# Finding the uniaxial strain along z that gives SrO (rock salt) a target pressure

Which uniaxial strain along z gives SrO (rock salt) a pressure of 1.0 GPa, within 0.2 GPa? We address this with PBE calculations in the unnamed plane-wave code. Calculations are available only at -3, -2.5, -2, -1.5, -1, +0.5, +1.5, +2, +2.5 and +3 %.

At +3 %, the first calculation yields -2.2 GPa. The current result is too low. It is known that stretching a crystal lowers the pressure in it. This points to +2.5 %, which yields -1.9 GPa. A linear estimate from the last two runs points to about -2.33 %. We run the closest available setting, -2.5 %. This yields 2.4 GPa. We draw a straight line through the last two results. It reaches the target at about -0.87 %. At -1 %, the nearest option, we obtain 0.9 GPa. It matches 1.0 GPa within the tolerance. The search ends after four runs.